Our goal is a minimum direct gap of 4.22 eV for Al2GaN3 (P6_3mc), within 0.01 eV, and the setting we can change is the shear strain between [1-100] and [0001]. We find it by running HSE06 calculations in VASP 6.6.1. The crystal structures used here were relaxed beforehand with a different method, PBE. To answer this, we work with a short list of settings: 0, +1.8, +3.6 and +5.4 %. No other settings can be used for the runs.

The search starts at 0 %, where the result is 4.34 eV.

A value that is too high at an extreme setting narrows the search a good deal: only the settings on one side are left. Following this, we move on to +1.8 %. The calculation gives 4.32 eV.

That step helped, but the target is still ahead. We continue in the same direction to +3.6 %, which gives 4.28 eV.

A linear estimate from the last two runs puts the target at about +6.3 %. The nearest setting we can use is +5.4 %, which gives 4.23 eV.

Because this is within the tolerance, the search is finished after four runs.